# Which strain along [001] under uniaxial stress gives SiC (zinc blende) the wanted mean nearest-neighbour distance

We searched for the strain along [001] under uniaxial stress that gave SiC (zinc blende) a mean nearest-neighbour distance of 1.8857 Å, within 0.0006 Å. The calculations used PBEsol in VASP. We could run the calculations at -3, -2, -1 and 0 % and at no other settings.

The search began at 0 %, which gave 1.8876 Å.

We had a value that was too high. The physics was clear: stretching a crystal usually moves its atoms apart. So −2 % came next. Its result was 1.8820 Å.

From the last two runs, a straight line gave about −0.7 %. We took −1 %, the closest available. It gave 1.8846 Å.

The search ended without a match. −1 % and 0 % sat next to each other, and the target of 1.8857 Å lay between their results. Both missed the tolerance. −1 % was closer and gave 1.8846 Å. Straight-line interpolation placed the target near −0.6 %.